I want to find the biaxial strain in the (0001) plane at which the volume per atom of WSeS (P6_3mc) reaches 19.955 Å³, within 0.060 Å³, using optB88-vdW calculations in VASP. I can only run the calculations at -2, -1, 0, +1 and +2 %.

First setting tried: 0 %. Result: 19.679 Å³. So far the result is too low. I know that stretching a crystal usually gives it more volume, so the next setting to try was +2 %. It gave 20.286 Å³. By a straight line through the last two results, the target lies at about +0.9 %. I ran the nearest setting, +1 %, and got 19.979 Å³. This is within tolerance, so the search ends after three runs.